The question here is at which biaxial strain in the (010) plane the mean nearest-neighbour distance of PtIrGe2 (Pmc2_1) reaches 2.481 Å, within 0.001 Å. We answer it with PBE calculations in SIESTA. Keep in mind that calculations can be run only at -3.6, -2.4, -1.2 and 0 %, so the answer has to be one of these settings.

The first run, at 0 %, gives 2.500 Å.
The result so far is too high, and stretching a crystal usually moves its atoms apart. On that basis the search continues with -2.4 %, which returns 2.486 Å.
Drawing a straight line through the last two results, we expect the target at about -3.3 %. The nearest setting we can use is -3.6 %, and it gives 2.481 Å.
This is within the tolerance, so the search ends here.